We want the share of Cl replaced by Br at which ZrHfCl8 (P2) has a lattice parameter a of 6.464 Å, within 0.020 Å. To find it, runs are made with PBE+D3(BJ) in VASP. Only the settings 0, 37.5, 50, 87.5 and 100 % are available for calculation.

We begin at 37.5 %, which gives 6.294 Å. That is too low, and one run does not show which way to go, so a second run is made at 50 %. It gives 6.335 Å.

From the last two runs, a linear estimate places the target near 89 %. The run at 87.5 %, the nearest available, yields 6.451 Å. That is close enough to the target to count, and the search ends here.